The target was a mean nearest-neighbour distance of 2.788 Å, within 0.002 Å, for CdPbSeS (R3m), to be reached by choosing the pressure. The calculations were done with PBEsol in VASP 6.6.1. No runs were possible at settings other than 0, 1, 2 and 4 GPa.

The starting point was 0 GPa, where the value came out as 2.815 Å.

The value so far was too high. Since pressure usually brings the atoms closer together, the next run used 2 GPa, which gave 2.789 Å.

The run at 2 GPa gave 2.789 Å, close enough to 2.788 Å, so no further runs were made. The search took two runs.